The goal is a volume per atom of 14.604 Å³ for Ba2HfTiO6 (P4/mmm), within 0.030 Å³. We change the biaxial strain in the (001) plane and calculate the volume per atom with MACE-MPA-0, using MACE. The available settings are 0, +1, +2 and +3 %. No other values can be used.

The first run is at 0 %. It gives 14.023 Å³.

The value so far is too low. Since stretching a crystal usually gives it more volume, we move to +2 %. It gives 14.407 Å³.

A linear estimate from the last two runs gives about +3.0 %. The nearest setting available is +3 %. There we get 14.608 Å³.

This is close enough to 14.604 Å³. We stop after three runs.